Target: a maximum zone-centre phonon frequency without LO shift of 435.6 cm⁻¹ for Al4AsP3 (I-42m), within 0.6 cm⁻¹, set by biaxial strain in the (001) plane. Runs use PBEsol in VASP 6.6.1. The choice of setting is restricted to -1, -0.5, 0, +0.5 and +1 %.

The first run, at 0 %, gives 428.4 cm⁻¹.

Since the result is too low and the direction is not yet known, a second run at -0.5 % follows, giving 432.0 cm⁻¹.

By a straight line through the last two results, the target lies at about -1.00 %. Run at the nearest setting, -1 %: 435.6 cm⁻¹.

The target 435.6 cm⁻¹ is met within the tolerance, which ends the search after three runs.